The task is to find, among 11 crystals that contain silicon, a crystal with a bulk modulus of 69.74 GPa, give or take 3.00 GPa. We compute the candidates one by one with PET-OMat-S in UPET 0.3.1.

Earlier calculations provide the following values of volume per atom for the candidates.

```
candidate      structure  volume per atom (Å³)
Ni2PdRuSi8        P4/mmm                14.415
Zr2HfTiSi4Ge4         C2                16.898
Ni3PtSiGe           P3m1                12.334
CoNiMo2Si8          P2/m                14.424
HfTaSi              Pnma                17.722
Si4GeSn             Imm2                23.204
CoPt2Mo3Si3         P3m1                16.194
Ti2MoSi5Ge            Cm                14.365
ZrVCo4Si4           C2/m                13.029
Hf2Ti5IrSi8           Pm                15.328
WSi2GeO8            Pmmm                 9.650
```

Among crystals that contain silicon, volume per atom and bulk modulus mostly move in opposite directions: a larger volume per atom tends to mean a lower bulk modulus. This guides our choice.

The first candidate is Ni3PtSiGe. Its bulk modulus comes out as 192.96 GPa. Too high. Next is Si4GeSn, whose volume per atom is larger, at 23.204 Å³. The result is 69.90 GPa. This is the crystal we wanted. We stop here.